This run series determines the share of Cu replaced by Au at which the distance to the site's neighbours of Cu3Pd (Cu3Au type) reaches 2.6636 Å, within 0.0008 Å. Each run is an EAM calculation in LAMMPS 22 Jul 2025. Calculations are restricted to the settings 0, 3.7, 8.33 and 16.67 %.

A first calculation is made at 3.7 %. It returns 2.6602 Å. The value is too low. One run is not enough to know which way to go. A second run at 8.33 % provides this. It gives 2.6614 Å.

The last two results define a straight line. This line meets the target at about 16.8 %. The next run uses the nearest setting, 16.67 %, and gives 2.6655 Å. For 8.33 % and 16.67 %, the two results lie on opposite sides of 2.6636 Å. These settings are neighbours, so no setting in between can be tried. Neither result is within the tolerance. The closer one is 2.6655 Å, from 16.67 %. Linear interpolation gives an estimate of about 12.8 %.